Among 12 crystals of space group P-6m2 that contain nitrogen, the one with a mean nearest-neighbour distance of 1.7481 Å, within 0.0100 Å, was sought by calculating one candidate after another with LDA in SIESTA 5.4.2.

Each candidate's mean atomic mass, available before the search, appears in the table below.

| candidate | mean atomic mass (u) |
|---|---|
| HfWN2 | 98 |
| BePbN2 | 61 |
| CdAgN | 78 |
| ScGa3N4 | 39 |
| ScBN2 | 21 |
| GaBSbN | 54 |
| InBN2 | 38 |
| GaBPN | 31 |
| B2AsN | 28 |
| WMo3N4 | 66 |
| Ga2PN | 46 |
| GaBAsN | 42 |

Since earlier results for crystals of space group P-6m2 that contain nitrogen mostly pair a higher mean atomic mass with a larger mean nearest-neighbour distance, candidates were chosen with this in mind.

Starting with HfWN2, the calculation yields 2.1776 Å. The value is too high, which points to a crystal with a lower mean atomic mass, and B2AsN, whose mean atomic mass is 28 u, yields 1.7503 Å. This crystal meets the target within the tolerance and ends the search.